At which biaxial strain in the (0001) plane does the density of AlCu6Ir (R-3m) come to 10.004 g/cm³, within 0.020 g/cm³? The question is addressed by calculations with MACE-MPA-0, carried out in MACE. Calculations are available only at -3, -2, -1 and 0 %, so the question can be answered only for these settings.

The first run, at −3 %, gives 10.242 g/cm³.

It is known that stretching a crystal usually lowers its density. With the current value too high, the search therefore continues at −1 %, where the result is 9.992 g/cm³.

That value is acceptable, and the search is complete.

An interpolation between the calculated points places exactly 10.004 g/cm³ at about −1.10 %.